Search for a target electron affinity among films with (100) faces that contain selenium

The aim is to find, among 8 films with (100) faces that contain selenium, one with an electron affinity of 3.756 eV to within 0.060 eV. Candidates are calculated one after another using LDA in Quantum ESPRESSO.

The following table lists the band gap of each candidate, known from earlier calculations.

| candidate | crystal structure | film | band gap (eV) |
|---|---|---|---|
| Pb5SeS4(100) | I4/mmm | 8.3 Å | 1.0 |
| Cd2SeS(100) | Pmn2_1 | 6.2 Å | 1.8 |
| SnPb4Se5(100) | I4/mmm | 8.5 Å | 0.7 |
| Ag2Se(100) | Cmcm | 4.5 Å | 1.6 |
| Sc2SeS2(100) | I-4m2 | 7.6 Å | 0.5 |
| GaCu2BSe4(100) | I-4 | 10.7 Å | 0.2 |
| In4Se3(100) | Pnnm | 12.1 Å | 0.2 |
| Zn4CdSe5(100) | I-4m2 | 4.0 Å | 2.0 |

Among films with (100) faces that contain selenium, a larger band gap has mostly gone with a smaller electron affinity in earlier results. The choice of candidate follows this.

The first candidate is Cd2SeS(100), with a calculated electron affinity of 4.322 eV. Because the last result is too high, Zn4CdSe5(100) is chosen next for its larger band gap, 2.0 eV. It yields 3.743 eV. This crystal is therefore the one sought, and the search ends.